A value of the biaxial strain in the (001) plane is looked for at which the density of Sc2GeTe2Se2 (I-4m2) lies within 0.009 g/cm³ of 4.991 g/cm³. The calculations are done in MACE 0.3.16 with MACE-MPA-0. The choice of settings is limited, since a run can be set up only at -0.75, 0, +0.75 and +1.5 %.

The search is started at 0 %, where 5.114 g/cm³ is obtained.

So far the result is too high. It is known that stretching a crystal usually lowers its density. Accordingly, +0.75 % is tried next, and 5.053 g/cm³ is obtained.

A linear estimate from the last two runs puts the target at about +1.51 %. Since the nearest setting that can be used is +1.5 %, the next run is made there. It gives 4.992 g/cm³.

This is within the tolerance, so the search is complete.